We determine the biaxial strain in the (001) plane for which the density of LiLaPbP2 (Pmmm) comes to 6.292 g/cm³, within 0.010 g/cm³, by a sequence of calculations with PET-OMat-S in UPET. At settings other than -2.25, -1.5, -0.75 and 0 %, no runs could be done.

A first run is made at 0 %. It gives 6.196 g/cm³. The current result is too low, and stretching a crystal usually lowers its density. This fixes the side on which the next setting is chosen. At −0.75 % the calculation gives 6.264 g/cm³.

The last step went in the right direction but not far enough. The next run is at −1.5 %, further along, and gives 6.327 g/cm³. No available setting meets the tolerance. The target of 6.292 g/cm³ lies between the results for the neighbouring settings −1.5 % and −0.75 %, of which −0.75 % comes closer, at 6.264 g/cm³. A straight line through the two results reaches the target near −1.08 %.